**Screening films with (010) faces for a target density of states near the Fermi level**

The goal is to find, among 14 films with (010) faces, a crystal with a density of states near the Fermi level of 0.507 states/eV per atom. A deviation of 0.020 states/eV per atom is accepted. The density of states near the Fermi level of each candidate is computed separately with PBE in VASP. The table below gives the mean nearest-neighbour distance of each candidate, taken from earlier calculations.

| candidate | crystal structure | film | mean nearest-neighbour distance (Å) |
|---|---|---|---|
| CrSb2(010) | Pnnm | 3.4 Å | 2.82 |
| VMo4(010) | Fmmm | 8.9 Å | 2.63 |
| PdPtSi2(010) | Pmc2_1 | 18.2 Å | 2.43 |
| NbPt2(010) | Immm | 6.0 Å | 2.77 |
| ZrHfSi2(010) | Pmc2_1 | 15.9 Å | 2.58 |
| TiMoGe2(010) | P-6m2 | 4.5 Å | 2.56 |
| ZrSi(010) | Cmcm | 5.0 Å | 2.67 |
| Ni2PtIrSi4(010) | – | 12 Å, Ir at the surface | 2.32 |
| Cu2Pt(010) | Immm | 9.2 Å | 2.59 |
| Al2NiAg(010) | C2/m | 8.5 Å | 2.54 |
| VWO4(010) | Cmmm | 13.7 Å | 1.95 |
| FeCo(010) | Amm2 | 6.0 Å | 2.41 |
| VW2Si4Ge2(010) | Fmmm | 8.0 Å | 2.54 |
| Al6Co(010) | Immm | 7.5 Å | 2.51 |

Among films with (010) faces, a larger mean nearest-neighbour distance mostly goes with a higher density of states near the Fermi level. The search uses this rule to choose the next candidate.

The calculation for ZrHfSi2(010) comes first. It yields 0.587 states/eV per atom.

The target is lower than this result. A candidate with a smaller mean nearest-neighbour distance is therefore chosen. Al6Co(010), at 2.51 Å, gives 0.510 states/eV per atom.

This crystal fulfils the target of 0.507 states/eV per atom. The search is complete.